The pressure at which the lattice parameter c of ZrTi2Pb3O9 (Cmmm) reaches 4.0667 Å, within 0.0030 Å, was sought by calculations at the MACE-MPA-0 level with MACE 0.3.16. Only the settings 0, 2, 4, 6 and 8 GPa can be used for the runs.

The starting point was 0 GPa, for which 4.0742 Å was found. A value that is too high has been obtained up to this point. Since pressure usually shortens the lattice parameters, the setting 2 GPa is selected next, and the result is 4.0603 Å. Between 0 GPa and 2 GPa, which are neighbours among the available settings, the target of 4.0667 Å is passed, but neither of their results falls within the tolerance. The result closest to the target is that of 2 GPa, with 4.0603 Å. By a straight line between the two results, the target would be reached at about 1.1 GPa.